**Biaxial strain in the (001) plane as a means of setting the in-plane stress of Ba2LaAg5S6 (C2/m)**

For Ba2LaAg5S6 (C2/m), the biaxial strain in the (001) plane is sought that yields an in-plane stress of 1.1 GPa, with a tolerance of 0.2 GPa. Answers are obtained from PBEsol calculations carried out with VASP. Calculations could be carried out only at -2.4, -1.2, +1.2 and +2.4 %.

An initial calculation at -1.2 % yields -1.3 GPa.

The current value is too low. As more stretching needs more tensile stress, the appropriate next setting is +2.4 %, for which the calculation returned 2.2 GPa.

The straight line through the preceding two runs meets the target at roughly +1.3 %. At the nearest available setting, +1.2 %, the result is 1.2 GPa.

The value thus meets the target of 1.1 GPa within the stated tolerance, and the search ends here after three runs.